### Search among crystals that contain platinum for a given maximum zone-centre phonon frequency without LO shift

The target was a maximum zone-centre phonon frequency without LO shift of 255.4 cm⁻¹, within 4.0 cm⁻¹, among 16 crystals that contain platinum. Each candidate was calculated separately with EAM in LAMMPS 22 Jul 2025. Before the search, the mean nearest-neighbour distance of each candidate was known from earlier calculations. The values were these.

```
candidate   structure  mean nearest-neighbour distance (Å)
Al5CoPt            Cm                                 2.70
NiAg2Au4Pt     P4/mmm                                 2.76
Al3NiCuPt        P3m1                                 2.55
Al2CuPt2         P3m1                                 2.50
Ni2PdPt          Pmmm                                 2.59
Ni2PdPt          Pmm2                                 2.56
CoNi3Pt2           Cm                                 2.51
NiCu2Pt            Cm                                 2.52
TiPt        CsCl type                                 2.79
CoPt        CsCl type                                 2.53
NiCu3Pt2           Cm                                 2.53
Co3Ni3Pt          R3m                                 2.50
FeNi3Pt          I4mm                                 2.47
Al6CuPt2       I4/mmm                                 2.53
FeCoPt2         I-4m2                                 2.62
CuPt2          I4/mmm                                 2.63
```

Earlier results for crystals that contain platinum had shown that those with a larger mean nearest-neighbour distance mostly had a lower maximum zone-centre phonon frequency without LO shift. This guided the choice of candidates.

1. The search started with FeCoPt2, for which the result was 230.1 cm⁻¹.
2. This was too low, so a crystal with a smaller mean nearest-neighbour distance came next: Al3NiCuPt, with 2.55 Å. It gave 293.1 cm⁻¹.
3. Following a straight line through the two latest results, the target lay at a mean nearest-neighbour distance of about 2.59 Å. Ni2PdPt (Pmmm), at 2.59 Å, was the nearest of those left and gave 254.6 cm⁻¹.

This was the crystal that had been looked for, and the search ended.